Which of 10 crystals of two elements comes to a volume per atom of 25.5 Å³, within 0.8 Å³, was determined through successive AM05 calculations in ABINIT, one candidate per run. Each candidate's mean atomic mass, which is known in advance, appears in the following table.

| candidate | structure | mean atomic mass (u) |
|---|---|---|
| TiB2 | P6/mmm | 23.16 |
| AgI | zinc blende | 117.39 |
| SiC | wurtzite | 20.05 |
| WO3 | ReO3 type | 57.96 |
| TiTe2 | CdI2 type | 101.02 |
| TiSe | NiAs type | 63.42 |
| PdTe | NiAs type | 117.01 |
| InTe | rock salt | 121.21 |
| AlO | CsCl type | 21.49 |
| WSi2 | I4/mmm | 80.00 |

In earlier results for crystals of two elements, the mean atomic mass and the volume per atom mostly rise together, and this relation guided which candidate came next.

A calculation for AlO, the first candidate, yields 10.2 Å³. Too low a value calls for a higher mean atomic mass, so TiTe2, with 101.02 u, follows and gives 25.8 Å³. Its result meets the target of 25.5 Å³ within the tolerance, which identifies it as the crystal sought.